## Biaxial strain in the (001) plane needed for a given minimum direct gap in SrF2 (fluorite)

This entry records a search for the biaxial strain in the (001) plane at which SrF2 (fluorite) attains a minimum direct gap of 6.68 eV to within 0.01 eV, using PBE in CP2K. For this question the available runs cover 0, +0.5, +1 and +1.5 % only.

The first run, at 0 %, gives 6.79 eV. Too high at the extreme setting, so the next run moves inward. At +0.5 % the result is 6.72 eV.

A straight line through the last two runs reaches the target at about +0.79 %. The nearest available setting is +1 %, which gives 6.66 eV. No available setting reaches the target of 6.68 eV within the tolerance. It falls between the results of the neighbours +0.5 % and +1 %, of which +1 %, with 6.66 eV, is the closer. Joining the two results with a straight line puts the target at approximately +0.83 %.

Below, the same runs are set out one per row, following the order in which they were made.

```
strain (%)  minimum direct gap (eV)
0                              6.79
0.5                            6.72
1                              6.66
```